# A worked example: pressure and the lattice parameter a of Si5Ge3 (P-43m)

Here we search for one setting. What pressure brings the lattice parameter a of Si5Ge3 (P-43m) to 5.502 Å? We accept any result within 0.002 Å. The runs use UPET 0.3.1 with PET-MAD-S 1.6. Keep in mind that we cannot pick any setting we like. Runs exist for 0, 0.5, 1, 1.5 and 2 GPa and nothing else.

First try: 0 GPa. This gives 5.525 Å.

Physics tells us that pressure usually shortens the lattice parameters. The value is too high, so we step to 1 GPa. The result is 5.503 Å. That meets the target of 5.502 Å. The answer is 1 GPa, with 5.503 Å. It took two runs.